Search over strain along [111] under uniaxial stress for RuSi (P2_13), target volume per atom 13.03 Å³ within 0.02 Å³, using PBEsol in GPAW 26.7.0. Runs are possible only at -3, -1.5, 0, +1.5 and +3 %.

Beginning at +3 %: 13.14 Å³.
Value too high. Because stretching a crystal usually gives it more volume, the search moves to 0 %. Result: 12.94 Å³.
By a linear estimate the target lies at about +1.3 %. Next run at +1.5 %, the nearest setting: 13.04 Å³.
This lies within tolerance. No further runs are needed.